# Finding the biaxial strain in the (0001) plane for a set band gap in ScAlO3 (R32)

This entry finds the biaxial strain in the (0001) plane at which the band gap of ScAlO3 (R32) reaches 4.28 eV, within 0.03 eV. Calculations with PBE in VASP supply each value. Only the settings -2, -1, 0, +1 and +2 % are available for this search.

At 0 %, the first calculation gives 4.34 eV. The value is too high, and a single run gives no direction, so the next run uses +1 %. It yields 4.21 eV. No available setting meets the target of 4.28 eV. It lies between the results for the neighbouring settings 0 % and +1 %, neither of which comes close enough. The nearer one, 0 %, gives 4.34 eV, and linear interpolation places the target near +0.5 %.